For ZnO (zinc blende), the task is to find the biaxial strain in the (111) plane at which the longitudinal speed of sound equals 5.83 km/s to within 0.01 km/s. The runs below are PBEsol calculations done in Quantum ESPRESSO. You may choose only among 0, +1, +2 and +3 %, since no other settings can be run.

As a starting point, we take +3 %. The result is 5.69 km/s. The first run was made at an extreme setting, and the result was below the target. This leaves settings on one side only. We therefore try +1 % next and obtain 5.84 km/s. This meets the tolerance, and the search finishes.